The question was at which strain along [1-100] under uniaxial stress the density of CoCu5Sn6 (P-3m1) reached 8.424 g/cm³, within 0.005 g/cm³. I answered it with calculations using PBEsol in SIESTA. The calculations could only be run at -2, -1, 0, +1 and +2 %.

I started at -2 %, which gave 8.450 g/cm³. The result so far was too high, and stretching a crystal usually lowers its density. That pointed to 0 % as the next setting, which gave 8.405 g/cm³.

The last two runs, joined by a straight line, pointed to about -0.8 %. The closest setting I could use was -1 %, and it gave 8.427 g/cm³. With that run inside the tolerance, the search was complete after three runs.